The strain along [001] under uniaxial stress at which NiCu5Sn2 (Pmm2) reaches a given volume per atom

To find the strain along [001] under uniaxial stress at which NiCu5Sn2 (Pmm2) has a volume per atom of 14.22 Å³ (within 0.01 Å³), calculations were run with PET-OMat-S using UPET 0.3.1. The data set contains runs for -1.2, 0, +1.2 and +2.4 %, and for no other settings.

The first run, at 0 %, gives 14.11 Å³.

So far the value is too low. It is known that stretching a crystal usually gives it more volume. This points to +2.4 % as the next setting, and the run there gives 14.22 Å³. This is within the tolerance, and the search ends after two runs.